Goal: find which of 8 crystals of space group I-4m2 has a bulk modulus of 69.69 GPa, within 1.00 GPa. We calculate the bulk modulus one candidate at a time with HSE06 in the unnamed code.

For each candidate, the formation energy is already known from earlier calculations. The table collects these values.

| candidate | formation energy (eV/atom) |
|---|---|
| SrCuAgGe2 | -0.3306 |
| SrZnCuGe2 | -0.4052 |
| BaMgGa3 | -0.4295 |
| SrCuPdGe2 | -0.5741 |
| SrCuAuGe2 | -0.4302 |
| BaMgSi3 | -0.1370 |
| Ga2CuPS2 | -0.6455 |
| BaMgAl3 | -0.2360 |

Among crystals of space group I-4m2, a higher formation energy mostly goes with a lower bulk modulus, according to earlier results. The search uses this to pick candidates.

We start with SrCuPdGe2 and get 81.17 GPa. We need a lower value and turn to SrCuAuGe2, with a higher formation energy of -0.4302 eV/atom. It returns 77.11 GPa. The linear estimate from the last two results points to a formation energy near -0.1672 eV/atom. The closest remaining candidate is BaMgSi3, at -0.1370 eV/atom. Result: 51.71 GPa. From the last two results, a straight line places the target at a formation energy of about -0.3445 eV/atom. SrCuAgGe2, with -0.3306 eV/atom, lies closest and yields 69.30 GPa. This crystal fits 69.69 GPa, so the search closes after four runs.